## Finding the biaxial strain in the (001) plane that gives InAg (P4/mmm) a chosen density

The question is at which biaxial strain in the (001) plane the density of InAg (P4/mmm) reaches 9.23 g/cm³, within 0.01 g/cm³. Calculations with revPBE+D3(BJ) in GPAW answer it. Only the settings 0, +1.2, +2.4 and +3.6 % are available for runs.

Starting at 0 % gives a value of 9.43 g/cm³. The result up to now is too high. The relevant fact is that stretching a crystal usually lowers its density. This points toward +1.2 %. At +1.2 % the value is 9.32 g/cm³.

The last two runs define a straight line. It meets the target at about +2.2 %. At +2.4 %, the nearest setting, the value is 9.23 g/cm³. This value counts as a match for the target of 9.23 g/cm³. The search ends here.

All runs described above appear in the following table. They are given in the order of execution.

| strain (%) | density (g/cm³) |
|---|---|
| 0 | 9.43 |
| 1.2 | 9.32 |
| 2.4 | 9.23 |